The minimum direct gap is calculated with PBEsol in VASP for one candidate at a time, until one of 17 crystals that contain caesium gives 3.81 eV within 0.10 eV.

Earlier calculations give the following values of formation energy for the candidates.

```
candidate   structure  formation energy (eV/atom)
Cs6CuAuO2       P-6m2                       -0.60
Cs2TlBiCl6      Fm-3m                       -1.46
CsCuBr3        C222_1                       -1.07
Cs2GeSnI6        P4/m                       -1.07
Cs3RbI3Cl        R-3m                       -1.72
CsZnAs3O6          R3                       -1.36
CsAsI4           Cmmm                       -0.74
CsRbYTlCl6      F-43m                       -1.95
Cs2SnPbCl6     P4/mmm                       -1.51
CsKAgBiBr6      F-43m                       -1.21
CsLaSi2O6      P4/mmm                       -2.52
Cs2PtSi2        P-3m1                       -0.01
Cs2AgBiCl6      Fm-3m                       -1.39
CsGaF4          I-4m2                       -2.69
CsLiTa2O6      P4/mmm                       -2.56
Cs3I2Br          Cmmm                       -1.76
Cs5NaSe3        P-62m                       -0.96
```

The choice is guided by a trend seen in earlier results for crystals that contain caesium: as the formation energy rises, the minimum direct gap mostly falls.

First, Cs6CuAuO2 is calculated. Its minimum direct gap is 1.49 eV. The result is too low. Cs3RbI3Cl, whose formation energy is lower at -1.72 eV/atom, follows and gives 3.67 eV. A linear estimate from the last two results places the target near a formation energy of -1.79 eV/atom. The closest remaining candidate, Cs3I2Br at -1.76 eV/atom, yields 3.85 eV. The search among the crystals ends here, since this one fulfils the condition.